PBEsol calculations in VASP are run on 12 films that contain lanthanum, one at a time, until one shows a work function of 3.9 eV within 0.1 eV.

Known mean nearest-neighbour distances from earlier calculations, one per candidate:

| candidate | crystal structure | film | mean nearest-neighbour distance (Å) |
|---|---|---|---|
| LaNi2Si(11-20) | R-3m | 6.0 Å | 2.4239 |
| LaNiBN(100) | P4/nmm | 3.7 Å | 1.8257 |
| LaAu3(0001) | P6_3/mmc | 7.1 Å | 2.9238 |
| La2Sb(100) | I4/mmm | 6.9 Å | 3.2524 |
| LaPbSe2(110) | – | 8 Å, Pb at the surface | 2.9618 |
| LaOs2Si2(100) | I4/mmm | 6.3 Å | 2.5379 |
| LaTiSi2(100) | Pmn2_1 | 3.7 Å | 2.5493 |
| LaMnRuSi2(100) | I-4m2 | 8.1 Å | 2.5026 |
| Ba3SrLa(100) | – | 11 Å, La at the surface | 3.9318 |
| Ca3La2(110) | – | 10 Å, La at the surface | 3.7510 |
| NaLaZn2Ag2(010) | Cm | 9.3 Å | 2.7441 |
| LaNi2Si2(100) | I4/mmm | 4.1 Å | 2.3728 |

Among films that contain lanthanum, a larger mean nearest-neighbour distance has mostly gone with a smaller work function in earlier results, and the search uses this.

For LaPbSe2(110), the first candidate, the calculated work function is 3.7 eV. The result lies below the target. A crystal with a smaller mean nearest-neighbour distance comes next, NaLaZn2Ag2(010) (2.7441 Å), and gives 3.5 eV. The result for NaLaZn2Ag2(010) moved away from the target, against the rule of thumb, so the mean nearest-neighbour distance is not all that counts. The search continues. To raise the value, the next choice has a smaller mean nearest-neighbour distance: LaNi2Si2(100), with 2.3728 Å, giving 3.9 eV. This crystal is the match, and the search concludes.